CsRb3I2Br2 (I4/mmm): steering its lattice parameter c with the share of Rb replaced by K

At which share of Rb replaced by K does the lattice parameter c of CsRb3I2Br2 (I4/mmm) reach 14.4483 Å, to within 0.0300 Å? Calculations with PBE in VASP 6.6.1 answer the question. The available runs cover 0, 33.3, 66.7 and 100 % and nothing in between.

A first run at 100 % returns 14.1077 Å. The search began at one boundary of the settings, where the value proved too low. Moving to the only side left, it tries 33.3 % and finds 14.4495 Å. This is within tolerance, so 33.3 % is the answer, giving 14.4495 Å after two runs.